The question is which share of Nb replaced by W gives NbC (rock salt) a lattice parameter a of 4.35 Å, within 0.01 Å. Runs at several settings with PBEsol in VASP answer it. For reference, the available settings are 0, 25, 50, 75 and 100 %, and no others.

We begin at 50 %, which gives 4.39 Å.

Since the result is too high and the direction is not yet known, the next run is at 75 %. It yields 4.37 Å.

That was a step in the right direction, though too short. At 100 %, further along, the result is 4.35 Å.

With this, the target of 4.35 Å is reached within the tolerance, and no further runs are needed.